The question here: at what share of Ta replaced by Nb does the density of TaS2 (CdI2 type) reach 4.8 g/cm³, within 0.1 g/cm³? We answer it with rVV10 calculations in the unnamed code. Calculations can be done at 0, 25, 50, 75 and 100 % and at no other settings.

Our first calculation is at 75 %, and it gives 5.0 g/cm³. The value is too high, and one run alone does not show the direction, so we add a run at 25 %. Result: 6.2 g/cm³. That step went the wrong way, so we try 100 %, on the other side. It gives 4.4 g/cm³. So the search ends without a match. Between 75 % and 100 % the result crosses 4.8 g/cm³, yet both results miss the tolerance. We report 75 %, which gives 5.0 g/cm³, as the closest. A linear estimate puts the target at about 83 %.